Which biaxial strain in the (010) plane gives Ge2Bi2Te5 (Cm) a minimum direct gap of 0.819 eV, within 0.009 eV? Each run is a GLLB-SC calculation in GPAW 26.7.0. The crystal structures had been relaxed with PBE before these calculations. Runs are limited to 0, +1, +2 and +3 %.

First run at 0 %: 0.742 eV. First run at an extreme setting: the value is too low. All remaining settings lie on one side of it. Next is +1 %, with a result of 0.813 eV. This meets the target within the tolerance, and no further runs are needed.